I want to find the biaxial strain in the (11-20) plane at which AlN (wurtzite) has a band gap of 5.071 eV, within 0.009 eV. For this, I run rSCAN calculations in VASP 6.6.1. The protocol allows runs at -4.5, -3, -1.5 and 0 % and at no other settings.

I begin with a run at 0 % and obtain 4.961 eV. Because the starting setting was already at the edge of the range and its result was too low, the search can only move in one direction. I take -1.5 % and obtain 5.070 eV. The result lies within the tolerance. I end the search after two runs.